This memo describes a search for the strain along [001] under uniaxial stress at which VPt (Pmma) has a mean nearest-neighbour distance of 2.691 Å, within 0.001 Å. Each run is a calculation with rVV10 in Quantum ESPRESSO. Runs are possible at 0, +1.5, +3 and +4.5 % and at no other setting.

The search begins at 0 %. The result is 2.697 Å. The starting setting sat at the edge of what is available, and the value it produced is too high. That leaves only settings on one side. Running +3 % next gives 2.687 Å. From the last two runs, a linear estimate places the target near +1.8 %. The run at +1.5 %, the nearest available setting, gives 2.692 Å. That result is close enough to 2.691 Å, and the search stops.

The runs discussed so far are summarized below, in the sequence in which they were performed.

```json
[
  {"strain (%)": 0, "mean nearest-neighbour distance (Å)": 2.697},
  {"strain (%)": 3, "mean nearest-neighbour distance (Å)": 2.687},
  {"strain (%)": 1.5, "mean nearest-neighbour distance (Å)": 2.692}
]
```